Calculations with PBEsol in GPAW are used to find the strain along [010] under uniaxial stress at which the uniaxial stress of Ta2Nb4AsP5 (Cm) comes to -5.17 GPa, within 0.50 GPa. The available runs cover -2, -1, +1 and +2 % and nothing in between.

We start at -1 % and obtain -2.40 GPa. The value so far is too high. Since more stretching needs more tensile stress, the next setting to try is -2 %, which gives -4.86 GPa. The value meets the target of -5.17 GPa within the tolerance. The search is complete after two runs.